For 13 crystals that contain palladium, the bulk modulus is not yet known. The crystal that reaches 186.7 GPa, within 3.0 GPa, is located by calculating the candidates successively with MACE-MPA-0 in MACE 0.3.16.

The volume per atom of each candidate, known from earlier calculations, is listed in the table below.

| candidate | structure | volume per atom (Å³) |
|---|---|---|
| CoNiPd | P3m1 | 12.67 |
| PdPtSiGe | Pc | 15.77 |
| FeCoPd2 | Cm | 13.80 |
| Pd3PtSi2Ge2 | Pm | 15.66 |
| Zr3Al3Cu2Pd | P-62m | 17.22 |
| PdPtSi2 | Pmn2_1 | 14.95 |
| NiPdGe2 | P2_1/m | 15.15 |
| Pd3Ru3Si2Ge | P-6 | 14.25 |
| MnFeNi5Pd | Immm | 11.96 |
| Fe6CoPd5 | P4/mmm | 13.63 |
| Co5Pd3SiGe3 | P3m1 | 13.13 |
| PdPtGe2 | Pmn2_1 | 16.63 |
| Co2PdRuSi8 | P2/m | 14.26 |

Within crystals that contain palladium, earlier calculations show that a lower bulk modulus mostly accompanies a larger volume per atom. Candidates are chosen with this in mind.

The first calculation concerns Co5Pd3SiGe3, and the result is 159.8 GPa.

Since the value is too low, MnFeNi5Pd is calculated next, its volume per atom (11.96 Å³) being smaller. The result is 193.3 GPa.

A straight line through the last two results places the target at a volume per atom of about 12.19 Å³. Of the remaining candidates, CoNiPd comes nearest (12.67 Å³), and it gives 188.1 GPa.

The search thus ends with this crystal, whose value matches the target of 186.7 GPa within the tolerance.